**Search over thickness of a film with (11-20) faces for the ionisation energy of Al2PN (P3m1)**

The thickness of a film with (11-20) faces at which Al2PN (P3m1) has an ionisation energy of 5.371 eV (tolerance 0.020 eV) is determined from a series of PBE calculations with VASP 6.6.1. Calculations are available only at 5.2, 8.7, 12.2 and 15.7 Å.

Starting at 12.2 Å, the value obtained is 4.939 eV. Too low, and with a single point the direction is undetermined. A second run at 5.2 Å yields 5.381 eV. This meets the target within the tolerance. No further runs were made.